## Finding a crystal with a chosen band gap among crystals that contain selenium

Which of 8 crystals that contain selenium has a band gap of 1.292 eV, within 0.040 eV? The band gap is calculated for one candidate at a time with PBE in FLEUR. Structural relaxation was done beforehand with r2SCAN, a different method from that of the calculations themselves.

For each candidate, the mean atomic mass is already known:

```
candidate            mean atomic mass (u)
ZnSe (zinc blende)                  72.18
MgSe (zinc blende)                  51.64
Mg2Cd2Te2SeS (Pmm2)                 79.96
Pb6Te2SeS3 (C2/m)                  139.46
Sn4Te2SeS (Pm)                     105.13
TlBiSe2 (R-3m)                     142.83
TlAg3Se2 (C2/m)                    114.32
ZnSe (rock salt)                    72.18
```

The choice is guided by a trend seen in earlier results for crystals that contain selenium: those with a higher mean atomic mass mostly show a smaller band gap.

Starting with MgSe, the band gap comes out at 2.662 eV.

To bring the value down, a crystal with a higher mean atomic mass is chosen: Sn4Te2SeS, at 105.13 u. It gives 0.601 eV.

Joining the last two results with a straight line points to a mean atomic mass of roughly 87.20 u. Of those left, Mg2Cd2Te2SeS, at 79.96 u, is nearest. It gives 1.151 eV.

The result is below the target. The next candidate, ZnSe (zinc blende), has a lower mean atomic mass of 72.18 u and gives 1.298 eV.

Since the value is within the tolerance, this crystal is the answer, and no further crystals need to be checked.